The task: find the strain along [0001] under uniaxial stress at which ScGaCu2O4 (P-3m1) has a uniaxial stress of 4.5 GPa, give or take 0.5 GPa. Calculations with MACE-MPA-0, run in MACE 0.3.16, will answer it. Keep in mind that runs can only be done at the following settings: -1.6, -0.8, +0.8 and +1.6 %.

To begin, a run at −0.8 % yields −2.3 GPa. So far the value is too low. Since more stretching needs more tensile stress, the next setting should lie on the side this points to, so we try +1.6 %. It gives 4.5 GPa. We are now within the tolerance, which ends the search after two runs.